Among 9 crystals with the cubic perovskite structure, I looked for one with an elastic constant C44 of 83 GPa, within 3 GPa. I calculated the elastic constant C44 with PET-MAD-S 1.6 in UPET, one candidate at a time. For reference, this table shows the mean nearest-neighbour distance of each candidate from earlier calculations.

| candidate | mean nearest-neighbour distance (Å) |
|---|---|
| GeSnO3 | 2.17 |
| KTaS3 | 2.62 |
| SnPbO3 | 2.21 |
| BaTiO3 | 2.16 |
| LiPbBr3 | 3.19 |
| SrSnO3 | 2.20 |
| PbZrO3 | 2.25 |
| RbHgCl3 | 2.86 |
| NaMoC3 | 2.20 |

For crystals with the cubic perovskite structure, the earlier data suggest a pattern: the mean nearest-neighbour distance and the elastic constant C44 mostly move in opposite directions. So when I needed a lower elastic constant C44, I looked at candidates with a larger mean nearest-neighbour distance. First I calculated BaTiO3 and got 126 GPa. Since the result was too high, the next candidate needed a larger mean nearest-neighbour distance. I chose PbZrO3, with 2.25 Å, and got 67 GPa. A linear estimate from the last two results points to a mean nearest-neighbour distance of about 2.23 Å. Among those left, SnPbO3 with 2.21 Å comes closest, and its result was 81 GPa. The value is close enough to 83 GPa, so this crystal is the one I wanted, found after three runs.